## Hf2Pt2Se7S (P3m1): search over biaxial strain in the (0001) plane for a target mean nearest-neighbour distance

I am searching for the biaxial strain in the (0001) plane that brings the mean nearest-neighbour distance of Hf2Pt2Se7S (P3m1) to 2.576 Å, within 0.001 Å. Each run is a PBE+D3(BJ) calculation in VASP. My runs have to be done at one of -0.75, 0, +0.75 and +1.5 %.

At 0 % the result is 2.570 Å. So far the result is too low. I know that stretching a crystal usually moves its atoms apart, so the next setting to try was +1.5 %. It gave 2.581 Å. The linear estimate from the last two runs is about +0.82 %. I used +0.75 %, the closest setting, and got 2.575 Å. Close enough to 2.576 Å. Search done.